**Selecting from crystals that contain indium by Debye temperature**

Among 11 crystals that contain indium, we look for one with a Debye temperature of 197.4 K within 20.0 K, calculating candidates one at a time with PBEsol in VASP 6.6.1. Earlier calculations give the following values of volume per atom for the candidates.

```
candidate,volume per atom (Å³)
Al2InSb3 (I-4m2),30.99
AlInS2 (C2/c),23.23
AlGa2InS6 (R3),18.66
AlIn2Sb3 (I-4m2),32.75
InNi2AuBi (P3m1),17.75
ZrZn2In (P4/mmm),17.70
In2SiF6 (Fm-3m),16.27
Sc3Al3InN7 (I4mm),10.33
Al2InN3 (Immm),9.84
MgScInC2 (P-4m2),15.88
YSc2InN4 (Cm),12.34
```

Since earlier results for crystals that contain indium show that a larger volume per atom mostly goes with a lower Debye temperature, the choice follows this trend.

The first candidate, InNi2AuBi, gives 226.1 K. Since the result is too high, we turn to a larger volume per atom and take AlGa2InS6 (18.66 Å³). It gives 348.5 K. Contrary to the rule of thumb, the result moved away from the target with AlGa2InS6. Factors other than the volume per atom play a role, and we go on. A larger volume per atom should lower the result, so AlInS2 (23.23 Å³) is calculated next, giving 207.3 K. This crystal matches the target of 197.4 K within tolerance and is the one sought, found after three runs.